Target: lattice parameter c of Zr2HfTiO8 (P2) equal to 5.7774 Å within 0.0050 Å, varying pressure. Method PBEsol, code VASP 6.6.1. There are no runs outside 0, 1.5, 3 and 6 GPa, so intermediate settings cannot be checked.

A first run at 0 GPa yields 5.8753 Å. The last value is too high, and pressure usually shortens the lattice parameters. The next setting is therefore 1.5 GPa, with a result of 5.8513 Å.

The last two runs, joined by a straight line, reach the target at roughly 6.1 GPa. At 6 GPa, the nearest possible setting, the result is 5.7782 Å. That is close enough to 5.7774 Å to be within the tolerance, so no further runs are needed.